### Bulk modulus across crystals that contain bromine: finding a suitable candidate

This search covers 11 crystals that contain bromine. The goal is a bulk modulus of 56 GPa within 1 GPa, and candidates are calculated one after another using PET-MAD-S 1.6 in UPET 0.3.1. The table below lists the volume per atom of each candidate, taken from earlier calculations.

```
candidate     structure  volume per atom (Å³)
Cs2NaBr3          P-3m1                39.689
Ca3BBr3N2           R32                24.869
Cs2Pb2Br3Cl3       Pmmm                39.193
Rb2CaZnBr6        Fm-3m                32.355
Cu4IBr3           P-43m                23.707
Cd3Br4F2         I4/mmm                30.060
Cu2BrCl            P3m1                20.806
Na4LiBr5         I4/mmm                25.301
Hg4PTe2Br          Pmm2                33.291
KHfPBr2           P-6m2                30.795
Cs2CdPbBr6        Fm-3m                37.727
```

We rely on a trend seen earlier for crystals that contain bromine: where the volume per atom is larger, the bulk modulus is mostly lower. This helps decide which candidate comes next. The first candidate is Cd3Br4F2, and its bulk modulus comes out at 31 GPa. Since the value is too low, the next choice is Cu2BrCl, whose volume per atom of 20.806 Å³ is smaller. It yields 56 GPa. This crystal falls within the tolerance of the target, so the search ends with it.